The question here is at which biaxial strain in its plane the minimum optical phonon frequency of MgSnSeS (single layer) reaches 37.91 cm⁻¹, within 0.70 cm⁻¹. We answer it with r2SCAN calculations in VASP. The settings we can run are 0, +0.75, +1.5 and +2.25 %, and those are the only ones available to us.

We begin at 0 %, which gives 30.05 cm⁻¹.

Starting at the edge of the available settings gave a value below what we want. Nothing lies past that edge, so the search can only continue inward, with +1.5 %. That run gives 35.90 cm⁻¹.

A straight line through the two most recent points crosses the target at about +2.02 %. Running at the nearest setting, +2.25 %, gives 39.47 cm⁻¹.

There is no setting left to try. Between +1.5 % and +2.25 %, which are neighbours, the result passes 37.91 cm⁻¹, but both runs fall outside the tolerance. We report +2.25 % as the closest, with 39.47 cm⁻¹, and note that a straight line between the two results gives about +1.92 %.